We search for the biaxial strain in the (001) plane that brings the density of NaPd3 (I4/mmm) to 9.105 g/cm³ ± 0.007 g/cm³, using PBEsol in GPAW. No settings other than 0, +1, +2 and +3 % can be run.

At 0 %, the first calculation yields 9.250 g/cm³. The search moves to +1 %, because the value is too high and stretching a crystal usually lowers its density. The result there is 9.192 g/cm³. The change was in the right direction but too small, so the next run is at +2 %. It gives 9.143 g/cm³. A straight line through the two latest results crosses the target at roughly +2.8 %. With +3 % as the nearest available setting, the run gives 9.101 g/cm³. That matches the target of 9.105 g/cm³ within the tolerance, and the search stops here.